**Locating a crystal with a given transverse speed of sound among crystals that contain gallium**

Among 11 crystals that contain gallium, which one has a transverse speed of sound of 3.82 km/s, to within 0.07 km/s? Each candidate is calculated in turn with MACE-MPA-0, using MACE 0.3.16. We already know the mean atomic mass of all the candidates. The values are listed below.

| candidate | structure | mean atomic mass (u) |
|---|---|---|
| GdGa3O6 | C2/m | 46.24 |
| GaInSbAs | R3m | 95.31 |
| Mn2GaCo4Si | R-3m | 55.43 |
| GaInP2 | R3m | 61.62 |
| Ga2In2AsP3 | Cmm2 | 67.12 |
| ScGa3O6 | P-3m1 | 35.01 |
| AlGa2InO6 | R3 | 37.72 |
| GaIn5SbAs5 | P3m1 | 95.02 |
| GaCo | CsCl type | 64.33 |
| GaIn6As7 | R3 | 91.65 |
| Sc2AlGa3N6 | P31m | 34.18 |

Among crystals that contain gallium, a higher mean atomic mass has mostly gone with a lower transverse speed of sound in earlier results. This helps us decide which candidate to try. Our first candidate, GaIn5SbAs5, gives 1.99 km/s. Too low. A lower mean atomic mass should help, so Sc2AlGa3N6 is next, with a mean atomic mass of 34.18 u. It gives 3.83 km/s. That is within the tolerance, so the search ends here after two runs.